Finding the share of Ga replaced by Al that gives Ga2In2AsP3 (R3m) a target density

The aim is to find the share of Ga replaced by Al at which Ga2In2AsP3 (R3m) has a density of 4.513 g/cm³ (tolerance 0.040 g/cm³). Calculations were run with MACE-MPA-0+D3(BJ) in MACE. The available settings are limited to 0, 25, 50, 75 and 100 %.

A first calculation at 0 % returns 4.707 g/cm³. The first run used a setting at one end of the available range, and its value was too high. Only settings on one side therefore remain, and the next is 50 %, which gives 4.352 g/cm³. A straight line through the last two runs reaches the target at about 27 %. The nearest available setting is 25 %, which gives 4.530 g/cm³. The value is accepted, being within the tolerance, and the search ends.